There are 8 crystals of space group P3m1 to choose from. The aim is a minimum optical phonon frequency of 41.1 cm⁻¹, within 3.0 cm⁻¹. Candidates are calculated one after the other with PBEsol in Quantum ESPRESSO 7.5. We know the mean atomic mass of each candidate in advance. The table shows these values.

| candidate | mean atomic mass (u) |
|---|---|
| ZnBeSe2 | 58.08 |
| AlBSbP | 47.63 |
| MgSnN2 | 42.76 |
| ZnBeTeSe | 70.24 |
| ScInO3 | 41.55 |
| Al5GaN6 | 24.06 |
| AlSbAs2 | 74.65 |
| NaLi5P2 | 14.95 |

Earlier results for crystals of space group P3m1 show a pattern. Those with a higher mean atomic mass mostly have a lower minimum optical phonon frequency. This guides our choice among them.

The search begins with ScInO3, which gives 134.0 cm⁻¹.

The value lies above the target. So the next candidate should have a higher mean atomic mass. We take AlSbAs2, whose mean atomic mass is 74.65 u. The result is 27.1 cm⁻¹.

Drawing a straight line through the two latest results gives a mean atomic mass of about 70.32 u. The nearest candidate left is ZnBeTeSe, with a mean atomic mass of 70.24 u. Its result is 58.3 cm⁻¹.

The closest result of the search was 27.1 cm⁻¹, found for AlSbAs2. By the guiding rule and the values obtained, the wanted mean atomic mass lies between 70.24 u and 74.65 u. None of the untried candidates reaches that range. The search ends at this point.